**Search over the pressure for a desired lattice parameter c of AlIn2AsP2 (P3m1)**

We want to find the pressure at which AlIn2AsP2 (P3m1) has a lattice parameter c of 9.900 Å, allowing a tolerance of 0.006 Å. The calculations use GFN1-xTB in tblite 0.8.0. The calculations are restricted to the following settings: 0, 0.5, 1 and 2 GPa.

Starting at 0 GPa, we obtain 9.927 Å. Because pressure usually shortens the lattice parameters, a result that is too high tells us which side of the range to try next. We therefore choose 1 GPa and obtain 9.863 Å. Drawing a straight line through the two most recent points gives roughly 0.42 GPa for the target. The closest setting we can use is 0.5 GPa, and it yields 9.898 Å. The search is therefore complete after three runs.